The biaxial strain in the (100) plane at which the density of HfNb3N4 (Imm2) comes to 9.550 g/cm³, within 0.020 g/cm³, is sought. Calculations were performed with r2SCAN in VASP 6.6.1. No settings other than 0, +1, +2 and +3 % were considered in the calculations.

First, a run at 0 % is performed, giving 9.814 g/cm³. The next run used +1 %, which gave 9.678 g/cm³. This setting was chosen on the side indicated by physics, since stretching a crystal usually lowers its density and the preceding value was too high.

A straight line through the last two runs reaches the target at about +1.9 %. The nearest available setting is +2 %, which gives 9.545 g/cm³. This value lies within the tolerance, so the search was concluded after three runs.